Search over share of Zr replaced by Hf for a target density of ZrN (rock salt)

Calculations with PBEsol in VASP were used to find the share of Zr replaced by Hf giving ZrN (rock salt) a density of 12.3 g/cm³, within 0.3 g/cm³. No runs were possible between or beyond the listed settings, which were 0, 25, 50, 75 and 100 %.

At 0 %, the first run gave 7.4 g/cm³. With the first run already at the end of the available settings and its result too low, only one side was left to search. The run at 50 % followed and gave 10.7 g/cm³. The last two runs, joined by a straight line, met the target near 74 %. The next run used 75 %, as near as was available, and gave 12.4 g/cm³. This was close enough to 12.3 g/cm³, and the search was closed after three runs.